The Young's modulus of KI (rock salt) as a function of share of K replaced by Li

We look for the share of K replaced by Li that brings the Young's modulus of KI (rock salt) to 18.20 GPa, to within 0.70 GPa, calculating with PBEsol in Quantum ESPRESSO 7.5. Calculations were possible only at 0, 25, 75 and 100 %.

Our first run is at 75 %, and it comes out at 25.93 GPa.

Since the value is too high and one run leaves the direction open, we add a run at 0 %, giving 16.13 GPa.

Drawing a straight line through the last two results, we expect the target at about 16 %. The nearest setting we can use is 25 %. It gives 17.87 GPa.

With this result inside the tolerance, we can stop the search.